Identifying a crystal with a prescribed maximum atomic spin moment among crystals that contain indium

The aim is to identify which of 11 crystals that contain indium has a maximum atomic spin moment of 3.98 μB, to within 0.10 μB. The maximum atomic spin moment is calculated with PBE+U in VASP, one candidate at a time.

The volume per atom of each candidate is known from earlier calculations and is listed in the following table.

```
candidate             volume per atom (Å³)
GdIn2Ru4Sn4 (I-42m)                  21.77
Gd2In8Pt (P4/mmm)                    24.71
InFe3O6 (C2/m)                       12.38
Sr2MnIn2O6 (I4/mmm)                  14.71
K2InNiF7 (Ima2)                      15.96
EuIn4Pd (Cmcm)                       25.07
Eu2Zn2In (P4/mbm)                    27.64
InFeO3 (Cmcm)                        12.25
Mn4InFeO7 (P6_3/mmc)                 13.42
MnInTl4F9 (Pmc2_1)                   18.54
MnZn4InO7 (P6_3/mmc)                 12.45
```

As earlier results for crystals that contain indium show, those with a larger volume per atom mostly have a larger maximum atomic spin moment as well, and this relationship informs the order in which candidates are examined.

The first candidate is MnInTl4F9, with a maximum atomic spin moment of 4.67 μB.

To lower the result, a candidate with a smaller volume per atom is selected, namely Sr2MnIn2O6 (14.71 Å³). It yields 4.00 μB.

This crystal is therefore the one that was sought, and the search ends after two runs.